**Search over strain along [0001] under uniaxial stress for the target volume per atom of Si7PbC8 (P3m1)**

This search looks for the strain along [0001] under uniaxial stress at which the volume per atom of Si7PbC8 (P3m1) comes to 11.30 Å³, within 0.01 Å³, using PBE in VASP. For this question, the workflow performs runs at -3, -2, -1 and 0 % and at no intermediate setting.

We start at 0 % and obtain 11.39 Å³. The current result is too high, and stretching a crystal usually gives it more volume. The next run therefore uses -2 % and yields 11.22 Å³. A linear estimate from the last two runs puts the target near -1.1 %. We run at -1 %, the closest available setting, and obtain 11.30 Å³. This value falls within the tolerance, and the search concludes.